We have 12 crystals that contain germanium. We want one whose mean nearest-neighbour distance is 3.0572 Å, give or take 0.0300 Å. The mean nearest-neighbour distance comes from PET-OMat-S+D3(BJ) calculations in UPET 0.3.1, one crystal after another.

For every candidate, we already know the mean atomic mass:

| candidate | structure | mean atomic mass (u) |
|---|---|---|
| MgGeAs2 | Pna2_1 | 61.7 |
| Hf4Si2GeSnO16 | P-4m2 | 50.7 |
| Mg2HfGeO6 | R3 | 39.6 |
| Si2GeO6 | C2 | 25.0 |
| Si2GeN4 | spinel | 26.4 |
| Si2GeSn3C4 | P1 | 53.3 |
| Ba6GeO8 | Fm-3m | 68.3 |
| Rb2GeSnIBr5 | Pmmm | 88.9 |
| GeSnSeS3 | P3m1 | 61.1 |
| MgGeN2 | P3m1 | 31.2 |
| SiGe5N8 | I-4 | 35.9 |
| ZnGeSeC | I2_12_12_1 | 57.2 |

We use a trend from earlier results. In crystals that contain germanium, the mean nearest-neighbour distance is mostly larger when the mean atomic mass is higher. We calculate SiGe5N8 first. It gives 1.8090 Å. This is too low. So the next crystal should have a higher mean atomic mass. We take Rb2GeSnIBr5, with mean atomic mass 88.9 u. It gives 3.0502 Å. This is the crystal we wanted. It took two runs.